## Finding a crystal with a set formation energy among crystals of space group P4/mmm that contain cobalt

I have 12 crystals of space group P4/mmm that contain cobalt to choose from, and I want one with a formation energy of -0.204 eV/atom within 0.020 eV/atom. I compute the formation energy for one candidate at a time, with PET-OMat-S in UPET 0.3.1. Before choosing, I collected the volume per atom of each candidate from earlier calculations, as shown in the following table.

```
candidate	volume per atom (Å³)
CoPtSi4	14.41
AlCo6Mo	11.35
Co2NiIrGe4	13.29
CoNi3	10.92
Ti2MnCo	13.09
CoNiSi4	12.94
CoPdSi4	14.34
MnCoNi6	11.07
FeCo2Pd	12.34
MnCoPt6	14.90
Mn4Co3Ni	11.82
MnGa2Co	12.70
```

Earlier results for crystals of space group P4/mmm that contain cobalt show that those with a larger volume per atom mostly have a lower formation energy, and I used this to guide my choice.

The first calculation, for CoNi3, gives 0.095 eV/atom.

Above target, so the next candidate is CoNiSi4, with a larger volume per atom of 12.94 Å³. It gives -0.431 eV/atom.

From a linear estimate over the last two runs, the volume per atom should be about 12.07 Å³. The closest remaining candidate is Mn4Co3Ni at 11.82 Å³, which gives -0.062 eV/atom.

A straight line through the last two results puts the target at a volume per atom of about 12.25 Å³. Of the remaining candidates, FeCo2Pd comes nearest (12.34 Å³), and it gives 0.022 eV/atom.

For FeCo2Pd the value moved the wrong way, contrary to what the rule of thumb suggests. So the volume per atom does not decide everything, and I carry on. Since the result is too high, I moved to MnGa2Co, whose volume per atom is larger at 12.70 Å³. The result is -0.199 eV/atom.

With this result, I have found the crystal I was looking for, after five runs.